One at a time, 11 crystals of space group P3m1 that contain carbon are calculated with PET-OMat-S in UPET 0.3.1 until one gives a transverse speed of sound of 3.8 km/s within 0.1 km/s.

From earlier calculations, the volume per atom of every candidate is already known and is given in the following table.

| candidate | volume per atom (Å³) |
|---|---|
| Si3GeC2 | 13.16 |
| ZrNb3Mo2C3 | 14.08 |
| NbCrMo2C2 | 12.34 |
| Ge4SnC | 21.81 |
| VGaGeC | 15.54 |
| NbWMo2Si2C2 | 12.94 |
| Si4SnC5 | 11.61 |
| V3WSi2C2 | 11.77 |
| Ti3Al2W3C4 | 12.34 |
| Hf2NbCN2 | 11.71 |
| Ti2CrSiC4 | 11.93 |

The choice of candidates relies on a trend from earlier results for crystals of space group P3m1 that contain carbon: a larger volume per atom mostly goes with a lower transverse speed of sound. The calculation for Si4SnC5 comes first and returns 6.0 km/s. A larger volume per atom is needed, and VGaGeC (15.54 Å³) is calculated next, returning 2.1 km/s. Linear estimation from the latest pair suggests a volume per atom near 13.83 Å³, so ZrNb3Mo2C3 (14.08 Å³) is next, yielding 3.2 km/s. Next comes Si3GeC2, whose volume per atom of 13.16 Å³ is closest to the linear estimate of 13.28 Å³. Its result is 3.7 km/s. Matching the target of 3.8 km/s, this crystal is the one sought, found after four runs.